This search goes through 9 crystals of space group Cm to find one with a maximum zone-centre phonon frequency without LO shift of 293.71 cm⁻¹ within 30.00 cm⁻¹. Candidates are calculated one by one using PBE+D3(BJ) in VASP. Earlier calculations give the bulk modulus for each of the candidates, as listed below.

```
candidate  bulk modulus (GPa)
WMoSe3S                  58.3
In4Te2SeS                24.8
WMoTe2S2                 61.5
Sn4Se5S3                 34.5
B2PN                    193.0
Ga4Te2SeS                29.3
HgSnSe2                  29.9
AlB2PN2                  80.6
Al4Te2SeS                27.9
```

We can use a trend from earlier results here. For crystals of space group Cm, those with a higher bulk modulus mostly also have a higher maximum zone-centre phonon frequency without LO shift.

For HgSnSe2, the first crystal we try, the result is 207.12 cm⁻¹.

Since the result is too low, the next candidate should have a higher bulk modulus. We take Sn4Se5S3 (34.5 GPa) and get 294.92 cm⁻¹.

With this result, the crystal we were after has been found.